Among 8 crystals that contain nitrogen, I looked for one with a minimum direct gap of 1.52 eV within 0.08 eV, calculating the minimum direct gap with r2SCAN+rVV10 in VASP for one candidate at a time. Before these calculations, I had relaxed all structures with HSE06+D3. I list below the mean atomic mass of each candidate, which is known in advance.

```
candidate	structure	mean atomic mass (u)
H2C4SN	P2_1/c	12.02
H7C11N	P2_1/c	8.06
H4CN2O	Pnma	7.51
H2C9S2N2Cl2	P-1	16.07
H2SeC4N	P2_1/c	17.88
H2C4NO	P2_1/c	10.01
H3C4S2NO	P-1	13.20
PdH12C12N2Cl4	P-1	13.95
```

The choice of candidates was guided by earlier results for crystals that contain nitrogen, in which a higher mean atomic mass was mostly accompanied by a smaller minimum direct gap. I started the search with PdH12C12N2Cl4, whose minimum direct gap came out as 1.39 eV. Since the result is below the target, the next candidate was H3C4S2NO, with a lower mean atomic mass of 13.20 u. This gave 1.46 eV. With this result inside the tolerance, I identified this crystal as the one sought.